**Target transverse strain of Ta3Si4Ge2 (C2): scan over strain along [100] under uniaxial stress**

At which strain along [100] under uniaxial stress does the transverse strain of Ta3Si4Ge2 (C2) come to 0.287 %, within 0.040 %? Runs with PET-OMat-S in UPET were made to find out. Only the settings -2, -1, +1 and +2 % were available for the runs.

At -1 %, the first run gave 0.182 %. So far the value had been too low. It is known that a crystal that is stretched in one direction usually shrinks across it. On that basis -2 % was chosen next, and it gave 0.382 %. Results for -2 % and -1 %, neighbouring settings, fell on either side of 0.287 %, both outside the tolerance, so no setting was found. The result for -2 %, 0.382 %, was the closest. On a straight line between the two results the target would be reached at about -1.5 %.